The question considered here is the pressure at which MgZrTiO5 (Cmc2_1) attains a minimum direct gap of 6.03 eV, with a tolerance of 0.01 eV. Calculations with HISS, carried out in the unnamed plane-wave code, are used to answer it. All calculations used structures that had previously been relaxed with r2SCAN. Calculations are available only at 0, 2, 4 and 8 GPa.

The search begins at 0 GPa, where the result is 5.92 eV. A value that is too low at the very edge of the range leaves only one direction open. Accordingly, 2 GPa is tried next, with a result of 5.95 eV. The last two results, joined by a straight line, point to about 7.3 GPa. The nearest available setting is used, at 8 GPa, and gives 6.04 eV. This satisfies the tolerance. The search therefore ends, having required three runs in total.